### Target volume per atom of CaC2 (I4/mmm): scan in strain along [110] under uniaxial stress

Calculations with SIESTA at the PBEsol+D3 level are used to find the strain along [110] under uniaxial stress at which CaC2 (I4/mmm) has a volume per atom of 15.53 Å³ ± 0.03 Å³. The data set contains runs at -3, -1.5, 0, +1.5 and +3 % and at no other settings.

The first run, at 0 %, gives 15.36 Å³. Value so far: too low. Physically, stretching a crystal usually gives it more volume. The search therefore moves to +3 %, with the result 15.70 Å³. A straight line through the last two runs reaches the target at about +1.5 %. The nearest available setting is +1.5 %, which gives 15.53 Å³. The result matches 15.53 Å³ within the tolerance. The search ends after three runs.

Each run is given below, in the sequence in which it was carried out.

| strain (%) | volume per atom (Å³) |
|---|---|
| 0 | 15.36 |
| 3 | 15.70 |
| 1.5 | 15.53 |